At what share of Se replaced by S does GeSe (single layer) reach a band gap of 1.255 eV, to within 0.020 eV? I run PBEsol calculations in VASP to answer that. Before these calculations, PBE serves to relax the crystal structures. Keep in mind that the setup allows 0, 25, 50, 75 and 100 % and nothing else.

My first run is at 100 %. It gives 1.574 eV. The first run was made at an extreme of the available settings, and the value obtained was too high. Only the settings on one side therefore remain, and 75 % is taken next. It gives 1.391 eV. A straight line through the last two results points to about 56 %. I run 50 %, the closest setting available, and it gives 1.244 eV. That is within the tolerance, and the search stops here.